**Picking out a crystal with the right minimum optical phonon frequency from crystals of space group R3**

We have 11 crystals of space group R3, and we want to find one with a minimum optical phonon frequency of 100.4 cm⁻¹, within 3.0 cm⁻¹. The minimum optical phonon frequency is calculated with MACE-MPA-0 in MACE, one candidate at a time. For each candidate, the mean atomic mass is already available. The table below lists it.

```
candidate,mean atomic mass (u)
ZnCdSn2O6,51.1
GdAlGa2O6,42.0
LiTaNbAgO6,48.5
MgZn5O6,37.3
ScGa3O6,35.0
Sc2TiBiO6,44.3
InCuSn2O6,51.2
YAl2Ga5O12,34.2
LiTa2AgSe6,95.1
LuSc3O6,40.6
Mg2TiSiO6,22.1
```

Let us use what is already known about crystals of space group R3. For these crystals, earlier results show that a higher mean atomic mass mostly comes with a lower minimum optical phonon frequency, and this helps us decide which candidate to try.

Our first choice is ScGa3O6, and the calculation gives 148.0 cm⁻¹.

To bring the value down, a crystal with a higher mean atomic mass is needed. InCuSn2O6, with a mean atomic mass of 51.2 u, gives 79.0 cm⁻¹.

A linear estimate from the last two results suggests a mean atomic mass of about 46.2 u. Among the crystals still left, Sc2TiBiO6 is nearest, at 44.3 u. Its result is 66.1 cm⁻¹.

Here the rule of thumb fails: Sc2TiBiO6 takes us away from the target. The mean atomic mass is a useful guide, but not the only thing that counts. We go on to the next step. Since the value is too low, a crystal with a lower mean atomic mass is chosen next. This is MgZn5O6, with 37.3 u, and it gives 98.5 cm⁻¹.

We can stop here: this crystal meets the target of 100.4 cm⁻¹.